### Finding the biaxial strain in the (10-10) plane that gives GaInO3 (R32) a chosen maximum zone-centre phonon frequency without LO shift

At what biaxial strain in the (10-10) plane does GaInO3 (R32) reach a maximum zone-centre phonon frequency without LO shift of 607 cm⁻¹, to within 2 cm⁻¹? Calculations with PBE in VASP answer this. We can run calculations at -2.25, -1.5, -0.75 and 0 % and at no other settings.

The search begins with a run at −2.25 %, giving 628 cm⁻¹. The first run used the setting at one end of the range, and its value came out too high. That leaves only the settings on one side, so −0.75 % is tried next. It gives 606 cm⁻¹. This meets the target of 607 cm⁻¹ within the tolerance, so no further runs are needed.